Calculations with PBEsol in VASP are used to answer one question: at which pressure does LiF (rock salt) reach a band gap of 9.67 eV, within 0.09 eV? Not every setting can be computed. The runs are limited to 0, 5, 10, 15 and 20 GPa.

The search begins at 0 GPa, and this run gives 9.09 eV.

The opening run, at one extreme of the settings, fell short of the target. Because of this, only settings on one side are left. We try 5 GPa next and obtain 9.64 eV.

We are now within the tolerance, and the search is complete.